# Searching crystals that contain nickel for a target density

We screen 12 crystals that contain nickel for a density of 9.99 g/cm³, with a tolerance of 0.20 g/cm³. Each calculation uses r2SCAN in VASP 6.6.1 and treats a single candidate. The following table gives the known mean atomic mass for all candidates.

```
candidate             mean atomic mass (u)
Ni5Ge3 (C2/c)                        63.92
NiPtRu2 (P-6m2)                     113.98
Ni3PdB2 (Pm)                         50.69
Al5Ni2Ru3 (P2/m)                     55.55
NiCuPdSn (F-43m)                     86.84
TiNi2RuSi8 (P2/m)                    40.92
CoNi2PdSi2Ge2 (Pmm2)                 60.52
Ni2Ge (P6_3/mmc)                     63.34
AlNi (P4/mmm)                        42.84
FeCoNi2B4 (Pm)                       34.43
NiRh2Ge3 (P-3m1)                     80.40
In2NiO4 (I4/mmm)                     50.33
```

Previous results on crystals that contain nickel indicate that the density is mostly higher where the mean atomic mass is higher. The search relies on this trend.

The search begins with NiRh2Ge3. Its density is 9.72 g/cm³.

Since the value is below the target, we try NiCuPdSn, with a higher mean atomic mass of 86.84 u. This gives 10.07 g/cm³.

This lies within the tolerance, so this crystal is the one looked for.